This entry seeks, among 16 crystals of space group Cmc2_1, one with a volume per atom of 12.12 Å³, within 0.30 Å³. The volume per atom is calculated for one candidate at a time with PBE+U in VASP 6.6.1. The mean atomic mass of each candidate is already known:

| candidate | mean atomic mass (u) |
|---|---|
| Ca3V2O7 | 27.84 |
| Sr2SmFeO5 | 51.27 |
| Li2VMn3O8 | 25.54 |
| Nb2FePbO7 | 50.99 |
| CaPrCrO4 | 42.43 |
| MnCr2Bi3O9 | 61.99 |
| La2TiCrO7 | 44.52 |
| Y3VO6 | 41.37 |
| BaMnFeO4 | 44.59 |
| BaGdMn4O7 | 48.18 |
| VCoO3F | 29.48 |
| EuHoGa5Pd3 | 98.48 |
| VCd2AsO6 | 44.67 |
| V3Ag2PtO8 | 49.40 |
| Eu2Rh3Sn5 | 120.62 |
| SrCrFeO4 | 37.07 |

Among crystals of space group Cmc2_1, a higher mean atomic mass has mostly gone with a larger volume per atom in earlier results, and the search uses this to choose. The first candidate is Y3VO6, with a volume per atom of 13.70 Å³. Since the result exceeds the target, Ca3V2O7 follows, its mean atomic mass being lower at 27.84 u. The result is 12.06 Å³. This is the crystal the search was looking for, found after two runs.